Here we search for the biaxial strain in the (001) plane that gives In4SbAsP2 (P-4m2) an in-plane stress of -0.927 GPa, within 0.090 GPa, using MACE-MPA-0 in MACE. The choice is limited to -1.5, -0.75, +0.75 and +1.5 %, the only settings at which runs can be made.

Start with +0.75 %: the result is 0.440 GPa.

The current value is too high. Since more stretching needs more tensile stress, we choose -1.5 %, and the result is -0.918 GPa.

This is within the tolerance, so the search stops here.